# Matching a required minimum direct gap among crystals of three elements

Which of 10 crystals of three elements reaches a minimum direct gap of 0.553 eV, within 0.100 eV? Candidates are calculated one after another with LDA (VWN) in FLEUR. Structural relaxation was done separately, with PBEsol, before these runs. Candidates and their mean atomic mass, known beforehand:

```
candidate  structure  mean atomic mass (u)
NaCu3O2         R-3m                  40.9
LiCu3O2         R-3m                  38.3
Al2InN3         P3m1                  35.1
Li8HfO6          R-3                  22.0
Cu3AuO2         R-3m                  69.9
In2BrN           R3m                  80.9
KCu3O2          R-3m                  43.6
ScAgO2      I4_1/amd                  46.2
Na2PtH6        Fm-3m                  27.5
CaCdO2        P4/mmm                  46.1
```

Among crystals of three elements, a higher mean atomic mass has mostly gone with a smaller minimum direct gap in earlier results. The search uses this to choose candidates. The first candidate is CaCdO2, with a minimum direct gap of 1.188 eV. The result is above target. Next is ScAgO2, with a higher mean atomic mass of 46.2 u, giving 1.960 eV. The rule of thumb fails for ScAgO2: its result is further from the target. Factors besides mean atomic mass play a part. To bring the value down, Cu3AuO2 (mean atomic mass 69.9 u, so higher) is tried: 0.490 eV. The target is met within the tolerance, and this crystal ends the search.